Finding the shear strain between [100] and [001] that gives NbV (Cmmm) a target mean nearest-neighbour distance

We ask at which shear strain between [100] and [001] the mean nearest-neighbour distance of NbV (Cmmm) reaches 2.6639 Å, within 0.0020 Å. We answer this with PBE calculations in GPAW 26.7.0. Calculations are available only at 0, +0.75, +1.5 and +2.25 %.

Our first run uses +1.5 % and returns 2.6580 Å. This is below the target. We probe a second setting, +0.75 %, to find the trend. The result is 2.6676 Å. No available setting meets the target. The neighbouring settings +0.75 % and +1.5 % bracket 2.6639 Å, but both miss the tolerance. +0.75 % comes closest and gives 2.6676 Å. A straight line between the two results crosses the target near +1.04 %.